The search ran over 11 crystals that contain palladium, looking for a formation energy of -0.26 eV/atom within 0.03 eV/atom. Candidates were calculated one after another with LDA in SIESTA 5.4.2.

The table below gave the mean nearest-neighbour distance for every candidate, taken from earlier calculations.

```
candidate   structure  mean nearest-neighbour distance (Å)
PdPtSiGe       Pmc2_1                               2.4516
NiPd2PtSi4         Pm                               2.3561
Pd3TeSe5         P3m1                               2.5485
Pd2PtTe6          R-3                               2.6912
Pd3Ir            C2/c                               2.6602
PdSe        NiAs type                               2.6200
PdPtSi2        P2_1/m                               2.4226
NiAuPdSn         P3m1                               2.4837
CoPdB2          I-4m2                               1.9673
AgPd             Pmmn                               2.7238
NiPd2PtGe4         Pm                               2.4290
```

The choice was guided by earlier results for crystals that contain palladium, where those with a larger mean nearest-neighbour distance mostly also had a higher formation energy. The search began with NiPd2PtGe4, at -0.42 eV/atom. Since the result was below the target, we moved to a larger mean nearest-neighbour distance and took Pd3TeSe5 (2.5485 Å), which gave -0.31 eV/atom. Going by a straight line through the two latest results, we wanted a mean nearest-neighbour distance near 2.6028 Å. That pointed to PdSe, with 2.6200 Å, which gave -0.25 eV/atom. That matched -0.26 eV/atom, which made this the crystal we had been after.